To find which of 8 crystals that contain nickel reaches a transverse speed of sound of 2.59 km/s within 0.05 km/s, we ran MACE-MPA-0 calculations in MACE, one candidate at a time. The table below lists the volume per atom of each candidate, taken from earlier calculations.

```
candidate	structure	volume per atom (Å³)
CoNiRuSi6	Imm2	13.871
Ba3Ni	Cmmm	50.093
Fe5Ni4Pt3	Pm	12.784
CoNi3PtGe	P3m1	12.253
Sc5NiSb3	P6_3/mcm	21.265
Ni6SiGe2	P-62m	11.621
Co5NiSi3	Amm2	11.154
In4Ni3Pt	R3	16.732
```

Earlier results for crystals that contain nickel showed that those with a larger volume per atom mostly have a lower transverse speed of sound. This guided the choice of candidates.

A first calculation for Co5NiSi3 gave 3.13 km/s.

The value was above the target. We moved to a larger volume per atom and took Sc5NiSb3 (21.265 Å³), which gave 2.59 km/s.

That matched the target of 2.59 km/s, and no further crystals were checked.